Target: a basal-plane lattice thermal conductivity at 300 K of 259.10 W/(m K) ± 2.00 W/(m K) for AlBPN (P3m1). Setting varied: pressure. Method: PET-OMat-S+D3(BJ) in UPET. Runs are available only at 0, 2, 4 and 8 GPa.

Run 1 at 0 GPa: 219.79 W/(m K). A run at one limit of the range gave a value that is too low. The search can only move inward from there. Next comes 4 GPa, with a result of 242.31 W/(m K). A straight line through the last two runs reaches the target at about 7.0 GPa. The nearest available setting, 8 GPa, gives 257.72 W/(m K). The search is complete after three runs, since this value is within the tolerance.